The task is to find the biaxial strain in the (001) plane at which SnF4 (I4/mmm) has a minimum direct gap of 3.302 eV, within 0.004 eV. The runs use rev-vdW-DF2 in VASP. Only the following settings are available: -1.6, -0.8, 0, +0.8 and +1.6 %.

At 0 %, the first run gives 3.255 eV. The result is below the target. To find the direction, a second run is made at +0.8 %. Result: 3.234 eV.

Draw a straight line through the last two results. It meets the target at roughly -1.79 %. Next run: -1.6 %, giving 3.300 eV. That meets the tolerance, and the search stops after three runs.